The question here is which of 11 crystals that contain tantalum has an effective hole mass of 0.32 mₑ, within 0.06 mₑ. The effective hole mass is calculated with PBE in CP2K, one candidate at a time. The geometries used here come from an earlier relaxation with r2SCAN.

Earlier calculations provide the minimum direct gap of each candidate, and we list these values here.

```
candidate	structure	minimum direct gap (eV)
TaAgN2	R-3m	1.271
LuTaO4	P-4m2	2.737
YHf2TaO8	I-4	4.043
YTaO4	P-4m2	2.918
LuTaO4	P2/c	4.423
TaNbAl2O8	Pnc2	3.068
Hf2TaAlO8	I-4	3.756
LiTaN2	R-3m	2.049
TaCuN2	R-3m	0.757
LuHf2TaO8	I-4	4.023
TaPb2BiO6	C2/m	2.212
```

For crystals that contain tantalum, a larger minimum direct gap mostly goes with a larger effective hole mass, as earlier results show. We use this to choose among the candidates.

A first calculation for Hf2TaAlO8 yields an effective hole mass of 1.96 mₑ. The result is too high. Following the rule of thumb, we pick TaCuN2, which has a smaller minimum direct gap of 0.757 eV, and obtain 0.36 mₑ. This is the crystal we wanted, and the search ended after two runs.